### Maximum zone-centre phonon frequency without LO shift among crystals that contain indium

The aim is to identify, among 14 crystals that contain indium, a crystal whose maximum zone-centre phonon frequency without LO shift is 421 cm⁻¹ within 20 cm⁻¹. Calculations with SevenNet-l3i5 in SevenNet 0.13.0 are performed on one candidate at a time.

Previous calculations have established the bulk modulus of each candidate, and these values are summarized in the table.

| candidate | structure | bulk modulus (GPa) |
|---|---|---|
| Mg2InN | R-3m | 60 |
| Ga2In3As5 | Imm2 | 52 |
| ScIn5N6 | R3 | 126 |
| Y2ScInN4 | I4/mmm | 155 |
| In3As2P | Imm2 | 50 |
| AlGa3In2N6 | Cm | 154 |
| Al4InSb5 | Cm | 43 |
| GaInN2 | P-4m2 | 147 |
| AlInHgTe2Se2 | C2 | 25 |
| ScAlInN3 | C2/m | 177 |
| In8PN7 | Cm | 113 |
| In5BN6 | Cm | 136 |
| ScGa2InO6 | P-3m1 | 171 |
| AlGaIn2O4 | P-3m1 | 113 |

In crystals that contain indium, a higher bulk modulus has usually been associated with a higher maximum zone-centre phonon frequency without LO shift. This observation, limited to crystals that contain indium, guides the order in which candidates are examined.

The first calculation concerns ScAlInN3 and yields a maximum zone-centre phonon frequency without LO shift of 690 cm⁻¹.

Since the value exceeds the target, the search turns to a crystal with a lower bulk modulus, namely In8PN7 (113 GPa). The result is 532 cm⁻¹.

A straight line through the last two results places the target at a bulk modulus of about 68 GPa. Among the remaining candidates, Mg2InN comes nearest, with 60 GPa, and gives 408 cm⁻¹.

This crystal thus satisfies the condition of the search, which ends here.